The search covers 13 crystals of three elements, looking for a mean nearest-neighbour distance of 2.571 Å within 0.040 Å. I calculated the mean nearest-neighbour distance for one candidate at a time, with MACE-MPA-0 in MACE 0.3.16.

What we did know from the start is the mean atomic mass of each crystal:

```
candidate              mean atomic mass (u)
Hf5TiN6 (P4/mmm)                         85
Ru5Si3Ge2 (P2/m)                         73
La2Ti2O7 (Cmc2_1)                        44
TbMgPb (half-Heusler)                   130
AlGaF6 (R-3)                             26
In2CoNi (P4/mmm)                         87
SiSnS4 (Fmm2)                            46
CoPdSi2 (P2_1)                           55
CaZnO2 (I4_1/amd)                        34
ScPtSb (half-Heusler)                   121
SiGe3O8 (Immm)                           31
ScBiO3 (R3c)                             60
Ta3NbC5 (Cm)                             77
```

The choice is guided by earlier results for crystals of three elements: in those, a higher mean atomic mass mostly came with a larger mean nearest-neighbour distance. Starting with SiSnS4, the calculated mean nearest-neighbour distance is 2.233 Å. The result is below the target. I therefore moved to a crystal with a higher mean atomic mass, namely Ru5Si3Ge2 (73 u), which gives 2.545 Å. That is close enough to 2.571 Å, so the search stops with this crystal.